Choosing the pressure at which MoP (WC type) attains a required basal-plane phonon-limited resistivity at 300 K

This section looks for the pressure at which the basal-plane phonon-limited resistivity at 300 K of MoP (WC type) comes to 11.1 μΩ cm (to within 0.1 μΩ cm). The calculations use r2SCAN in the unnamed plane-wave code. Runs are possible at 0, 4, 8 and 16 GPa and at no other settings.

We begin at 0 GPa, which gives 12.5 μΩ cm.

With the first setting already at the limit of the range and its result too high, every remaining candidate lies on one side. Next in line is 8 GPa, with a result of 11.1 μΩ cm.

Since this is close enough to 11.1 μΩ cm, the search ends at this point.